Change in volume per atom among chlorine-doped crystals

We calculate the change in volume per atom of 14 chlorine-doped crystals one after the other with CHGNet 0.3.0 in the chgnet package, until a value lies within 0.3 % of 4.2 %.

Earlier calculations already provide the distance to the site's neighbours for each candidate. These values are:

| candidate | crystal structure | defect | mean distance to neighbours (Å) |
|---|---|---|---|
| KBiS2 | R-3m | Cl-doped, cell of 28 atoms | 3.19 |
| AlGaCu2S4 | I-42m | Cl-doped, cell of 32 atoms | 2.81 |
| MgO | rock salt | Cl-doped, cell of 54 atoms | 2.35 |
| ZrO2 | P2_1/c | Cl-doped, cell of 24 atoms | 2.63 |
| Al2Ga2GeO8 | C2/m | Cl-doped, cell of 26 atoms | 2.20 |
| AlP | zinc blende | Cl-doped, cell of 54 atoms | 2.66 |
| TiO2 | Pnma | Cl-doped, cell of 24 atoms | 2.43 |
| Si | diamond | Cl-doped, cell of 32 atoms | 2.82 |
| MnP2O6 | P-31m | Cl-doped, cell of 27 atoms | 2.29 |
| GaSb | zinc blende | Cl-doped, cell of 32 atoms | 2.79 |
| Cd4SeS3 | P-43m | Cl-doped, cell of 32 atoms | 2.82 |
| ZnInAsTe | R3m | Cl-doped, cell of 28 atoms | 2.82 |
| In2O3 | Pbcn | Cl-doped, cell of 40 atoms | 2.57 |
| MgZnO2 | P3m1 | Cl-doped, cell of 32 atoms | 2.36 |

Earlier results show a trend for chlorine-doped crystals. Those whose distance to the site's neighbours is larger mostly have a smaller change in volume per atom, and this guides the selection.

Candidate 1, Cl-doped AlP, yields -0.3 %. That is too low, so a crystal with a smaller distance to the site's neighbours comes next: Cl-doped Al2Ga2GeO8, with a distance to the site's neighbours of 2.20 Å. It gives 8.8 %. Linear estimate from the last two results: a distance to the site's neighbours of about 2.43 Å. Nearest remaining candidate: Cl-doped TiO2 (2.43 Å). Result: 2.5 %. Joining the last two results by a straight line gives a distance to the site's neighbours of roughly 2.37 Å. Among those left, Cl-doped MgZnO2 is nearest at 2.36 Å. It yields 4.0 %. This value matches the target of 4.2 % within the tolerance, so the search ends with this crystal.